## Searching films with (11-20) faces for a given ionisation energy

The question is which of these 15 films with (11-20) faces has an ionisation energy of 5.11 eV, within 0.10 eV. The ionisation energy is calculated with PBEsol in VASP, one candidate at a time.

The table lists the band gap for each candidate, as obtained in earlier calculations.

```
candidate           crystal structure             film  band gap (eV)
NaLi5P2(11-20)                   P3m1            6.5 Å            0.9
CdHgS2(11-20)                    P3m1            8.3 Å            1.4
Zn2Hg3Te4Se(11-20)                R3m            8.8 Å            1.0
AlAgS2(11-20)                    P3m1           15.7 Å            1.5
Si2Ge(11-20)                     P3m1  5.9 Å, H-capped            1.4
MgZnS2(11-20)                     R3m            7.8 Å            2.8
NaTaN2(11-20)                    R-3m            7.8 Å            0.8
SrZn2SbAs(11-20)                 P3m1            4.3 Å            1.4
Mg3Bi2(11-20)                   P-3m1            4.7 Å            0.9
Al2O3(11-20)                     R-3c            9.6 Å            3.3
Sr2PH(11-20)                     P3m1            4.4 Å            1.5
LiAlS2(11-20)                     R3m            9.4 Å            2.0
GaAgTeSe(11-20)                  P3m1            9.6 Å            0.8
CdSiTeC(11-20)                   P3m1            3.9 Å            1.4
MgZn2CdS4(11-20)                 P3m1            7.8 Å            2.4
```

Earlier results for films with (11-20) faces show that those with a larger band gap mostly have a higher ionisation energy. That guides the choice of the next candidate.

I started with AlAgS2(11-20) and got an ionisation energy of 5.78 eV. To bring the value down, the next candidate has a smaller band gap: Zn2Hg3Te4Se(11-20) (1.0 eV). The result is 5.11 eV. This is close enough to 5.11 eV, and the search ends here after two runs.